The question addressed here is which of 11 crystals that contain iodine reaches a band gap of 4.11 eV, allowing a deviation of 0.10 eV. Candidates were calculated singly with r2SCAN+D4 in the unnamed code.

The known mean atomic masses of the candidates are as follows.

| candidate | mean atomic mass (u) |
|---|---|
| CsSnI3 (cubic perovskite) | 126.5 |
| KI (CsCl type) | 83.0 |
| TlI (CsCl type) | 165.6 |
| CsPbI3 (cubic perovskite) | 144.2 |
| NaIO3 (Pnma) | 39.6 |
| PbI2 (R-3m) | 153.7 |
| LiI (rock salt) | 66.9 |
| NH4I (P4/nmm) | 24.2 |
| CdI2 (P3m1) | 122.1 |
| NiI2 (R-3m) | 104.2 |
| BeI2 (Ibam) | 87.6 |

For crystals that contain iodine, earlier results indicate that the band gap is mostly smaller where the mean atomic mass is higher. The choice of candidates follows this tendency.

Starting with CsPbI3, the result is 1.66 eV.

The value lies below the target. KI, whose mean atomic mass is lower at 83.0 u, is therefore calculated next and gives 4.04 eV.

This is the crystal that was looked for, and the search concludes after two runs.